Matching a target substitution energy among tin-doped crystals

Using PBE in VASP 6.6.1, we calculate the substitution energy of 14 tin-doped crystals one after another until one reaches 1.850 eV within 0.300 eV. For each candidate, the distance to the site's neighbours is known from earlier calculations and appears in the table below.

```
candidate	crystal structure	defect	mean distance to neighbours (Å)
CaMn2Sb2	P-3m1	Sn-doped, cell of 30 atoms	2.7104
SrAl2Si2	P-3m1	Sn-doped, cell of 30 atoms	2.6677
Ni3Si	Cu3Au type	Sn-doped, cell of 32 atoms	2.5848
Al5Ga2InN8	P-42m	Sn-doped, cell of 32 atoms	2.0915
SrAuAs	Cmcm	Sn-doped, +3% biaxial strain in the (10-10) plane, cell of 24 atoms	2.7034
Ti2Ga	P6_3/mmc	Sn-doped, cell of 36 atoms	2.8833
TiN	rock salt	Sn-doped, cell of 32 atoms	2.1659
TaAlO4	I4_1md	Sn-doped, cell of 36 atoms	2.0932
HfTi2N3	P-3m1	Sn-doped, cell of 24 atoms	2.2359
BiSbTe3	–	Sn-doped, sheet, cell of 20 atoms	3.1225
Li2NbBiO6	R-3	Sn-doped, cell of 40 atoms	2.0957
Al2SbAs	P3m1	Sn-doped, cell of 36 atoms	2.6354
PdPb2	I4/mcm	Sn-doped, cell of 24 atoms	3.4357
AlP	zinc blende	Sn-doped, cell of 54 atoms	2.5387
```

We rely on earlier results for tin-doped crystals, in which a larger distance to the site's neighbours mostly accompanies a lower substitution energy, to select among the candidates.

1. A first calculation for Sn-doped SrAuAs gives 0.673 eV.
2. Since the result is too low, the next candidate has a smaller distance to the site's neighbours. For Sn-doped AlP (2.5387 Å), we obtain 1.951 eV.

This crystal is the one sought, and the search ends.